At what share of B replaced by Ga does the density of states near the Fermi level of Ru2B3 (P6_3/mmc) come to 0.270 states/eV per atom, within 0.004 states/eV per atom? To find out, we ran r2SCAN calculations in the unnamed code at several settings. Because runs can only be done at 0, 2.38, 4.17 and 16.67 %, the question has to be settled at one of these settings.

A first run at 4.17 % comes out at 0.206 states/eV per atom. That is below the target. To see which way the value moves, we also ran at 2.38 % and obtained 0.192 states/eV per atom. The linear estimate from the last two runs is about 12.4 %. The closest setting we can use is 16.67 %, which yields 0.271 states/eV per atom. With that, the result sits within the tolerance of the target, and the search closes after three runs.